Matching a target Sommerfeld coefficient among crystals that contain arsenic

Question: which of 9 crystals that contain arsenic reaches a Sommerfeld coefficient of 0.95 mJ/(K²·mol of atoms), within 0.07 mJ/(K²·mol of atoms)? Candidates are taken one by one and calculated with PBEsol+DMFT in w2dynamics 1.1.5 on the bands of Quantum ESPRESSO 7.5. Structural relaxation was done first, with r2SCAN, and the calculations here were run on the resulting structures. DMFT describes the paramagnet at 600 K. For each candidate, the quasiparticle mass enhancement is already available from earlier work. The table lists them.

<table>
<tr><th>candidate</th><th>mass enhancement</th></tr>
<tr><td>NbAs2 (C2/m)</td><td>1.06</td></tr>
<tr><td>Fe3As (Pm-3n)</td><td>4.41</td></tr>
<tr><td>BaRu2As2 (I4/mmm)</td><td>1.12</td></tr>
<tr><td>Mo3AsP2 (P-62c)</td><td>1.10</td></tr>
<tr><td>SrTiNiAs2 (I-4m2)</td><td>1.32</td></tr>
<tr><td>TiVAs (P4/nmm)</td><td>1.34</td></tr>
<tr><td>Mo2AsN (Pmm2)</td><td>1.15</td></tr>
<tr><td>CuAsN2 (P1)</td><td>1.01</td></tr>
<tr><td>NbMoAs4 (P2/m)</td><td>1.08</td></tr>
</table>

Among crystals that contain arsenic, a larger quasiparticle mass enhancement has mostly gone with a larger Sommerfeld coefficient in earlier results. The search uses this to pick candidates.

The first candidate is NbAs2, with a Sommerfeld coefficient of 0.18 mJ/(K²·mol of atoms). That is below the target, so the next candidate has a larger quasiparticle mass enhancement: Mo2AsN, at 1.15. It gives 1.74 mJ/(K²·mol of atoms). Above the target. Next is NbMoAs4, with a quasiparticle mass enhancement of 1.08, which is smaller. The calculation gives 0.98 mJ/(K²·mol of atoms). This crystal is the one that was looked for, so the search stops here.